# Si3Ge (P-4m2): share of Si replaced by C required for a target shear modulus

At what share of Si replaced by C does the shear modulus of Si3Ge (P-4m2) come to 163.9 GPa, within 20.0 GPa? This is settled by calculations with PBEsol in GPAW 26.7.0. Runs could be performed at 0, 33.3, 50, 83.3 and 100 % and at no other settings.

At 50 %, the first run yields 116.0 GPa. With the value too low and only one run so far, a second run at 83.3 % is needed. It yields 193.6 GPa. Between the neighbouring settings 50 % and 83.3 % the value passes through the target of 163.9 GPa, but neither result is within the tolerance. Of the two, 83.3 % comes closest, with 193.6 GPa. Interpolating linearly, the target would be reached near 71 %.